The aim was to find the share of K replaced by Na for which the volume per atom of KAu2 (P6_3/mmc) equals 21.9 Å³ to within 0.1 Å³. To this end, PBE calculations were run with VASP. Calculations can be performed only at the following settings: 0, 25, 50, 75 and 100 %.

At 75 %, a value of 21.7 Å³ was obtained in the first run. With the value below the target and only one run available, a second point was required. At 100 %, 21.0 Å³ was obtained.

The previous change increased the deviation from the target. The direction was therefore reversed, and a run at 25 % gave 23.0 Å³. With the target lying between the results for 25 % and 75 %, the next calculation was performed at 50 %, which gave 22.3 Å³. The target of 21.9 Å³ is bracketed by the results for 50 % and 75 %, two neighbouring settings, yet it is not met within the tolerance by either. Of the two, 75 % comes closest, with 21.7 Å³. If a straight line is drawn between the results, the target is reached at about 67 %.